The share of Ge replaced by Fe at which the distance to the site's neighbours of GeTe (R3m) reaches 2.92 Å within 0.01 Å is sought. It is determined by r2SCAN calculations with the unnamed plane-wave code. The settings available for runs are limited to 0, 3.7, 6.25 and 12.5 %.

A first run is made at 0 %, giving 3.06 Å.

The opening run at the outermost setting gave too high a value. The search was accordingly continued on the only side left, with 6.25 %, for which 2.95 Å was obtained.

The last step went the right way but not far enough, so 12.5 % is tried next. It gives 2.92 Å.

This result lies within the tolerance of the target value, so no further runs were made.